### Tuning the volume per atom of TiWO5 (Pm) by biaxial strain in the (001) plane

At which biaxial strain in the (001) plane does the volume per atom of TiWO5 (Pm) reach 12.20 Å³, within 0.03 Å³? Calculations with PET-OMat-S in UPET answer the question. Calculations are available only at -2, -1, 0, +1 and +2 %.

At 0 %, the first calculation gives 12.38 Å³.

So far the value is too high. It is known that stretching a crystal usually gives it more volume, and this points to -1 % as the next setting. The calculation there gives 12.20 Å³.

That is close enough to the target of 12.20 Å³, and the search stops here.